Biaxial strain in the (100) plane required for a given strain normal to the plane of NiPtGe2 (Pm)

Question: at which biaxial strain in the (100) plane does the strain normal to the plane of NiPtGe2 (Pm) reach -3.01 %, within 0.30 %? Calculations with PET-OMat-S in UPET 0.3.1 are used to answer it. Only the settings -2.4, -1.2, +1.2 and +2.4 % are accessible to the calculations.

The search starts at -2.4 %, which gives 3.16 %. So far the result is too high. It is known that a crystal that is stretched in a plane usually gets thinner across it. The next setting is therefore +1.2 %, and it yields -1.44 %. By a linear estimate through the last two points, the target lies at about +2.4 %. The next run uses +2.4 % and yields -2.88 %. The value is within the tolerance. The search ends.